Finding the share of Ga replaced by B that gives AlGa2In2Sb5 (C222_1) a set lattice parameter c

At which share of Ga replaced by B does AlGa2In2Sb5 (C222_1) reach a lattice parameter c of 6.2154 Å, within 0.0200 Å? r2SCAN calculations in VASP answer this. The search is restricted to the settings 0, 25, 50, 75 and 100 %.

At 100 %: 5.8879 Å. With the extreme setting the value is too low, which leaves settings on one side only. 75 % comes next and gives 6.0097 Å. Drawing a straight line through the last two results gives roughly 33 %. The closest setting, 25 %, yields 6.2159 Å. The result is close enough to 6.2154 Å, so the search is complete after three runs.

In order, the runs were as follows.

```
share replaced (%)   c (Å)
100                 5.8879
75                  6.0097
25                  6.2159
```